We want the biaxial strain in the (001) plane at which Na3CuO2 (Ibam) has a band gap of 1.39 eV, to within 0.01 eV, and we find it with PBEsol calculations in GPAW 26.7.0. Runs are possible at -2.4, -1.6, -0.8 and 0 %, and at no other settings.

To begin with, a run at −2.4 % gives 1.48 eV.

The opening run sat at one end of the range of settings, and its value was too high. With only one direction left to explore, we move to −1.6 %, which produces 1.39 eV.

With this result inside the tolerance, the search is complete after two runs.